The question addressed here is what shear strain between [001] and [100] gives WMoN2 (Pmm2) a Fermi velocity of 5.373 ×10⁵ m/s, allowing a deviation of 0.006 ×10⁵ m/s. It is answered by calculations with LDA in GPAW 26.7.0. Before these calculations, all structures were relaxed with PBEsol. The setting may take the values 0, +1.5, +3 and +4.5 % and no others.

The value obtained at +4.5 %, the starting point, is 5.248 ×10⁵ m/s.
The value from the first run, taken at an end of the range, was too low. Since the search cannot go further in that direction, it proceeds to +3 %, where the value is 5.316 ×10⁵ m/s.
A straight line through the last two runs reaches the target at about +1.7 %. The nearest available setting, +1.5 %, gives 5.357 ×10⁵ m/s.
Continuing beyond the last setting to 0 % gives 5.372 ×10⁵ m/s, as the previous step had not gone far enough.
As this lies within the tolerance around the target value, 5.373 ×10⁵ m/s, the search stops here after four runs.